Among 11 films that contain cobalt, the search looks for a net spin moment per atom of 0.444 μB, within 0.050 μB. Each candidate is calculated in turn with PBE in GPAW. The table lists the density of states near the Fermi level of every candidate, taken from earlier calculations.

```
candidate        crystal structure                     film  DOS within 0.2 eV of the Fermi level (states/eV per atom)
CoCuAg(010)                 P2_1/m                    5.4 Å                                                        0.9
Fe3CoB2(110)                  Fmm2                    3.6 Å                                                        0.9
CoCu(11-20)                   R-3m                    3.7 Å                                                        1.1
Fe2CoNi(001)                  Cmcm                    4.1 Å                                                        0.9
TiGaCo2(110)                     –   8 Å, Ga at the surface                                                        0.7
CoPtMo2Si2(110)                  –   8 Å, Pt at the surface                                                        0.5
AlCoAg(11-20)                 P3m1                    5.6 Å                                                        0.8
TiMnCo2(110)               Heusler                    6.2 Å                                                        0.9
Co5Pt2(111)                      –  14 Å, Pt at the surface                                                        1.0
CoRhAs(010)                   Pnma                    5.7 Å                                                        1.0
TiCo(110)                CsCl type                   10.5 Å                                                        0.8
```

Among films that contain cobalt, a higher density of states near the Fermi level has mostly gone with a larger net spin moment per atom in earlier results, and the choice follows this.

The search starts with Co5Pt2(111), which gives 1.276 μB.

The result exceeds the target, so the search moves to a lower density of states near the Fermi level: AlCoAg(11-20) (0.8 states/eV per atom) yields 0.469 μB.

This crystal is the one looked for, found after two runs.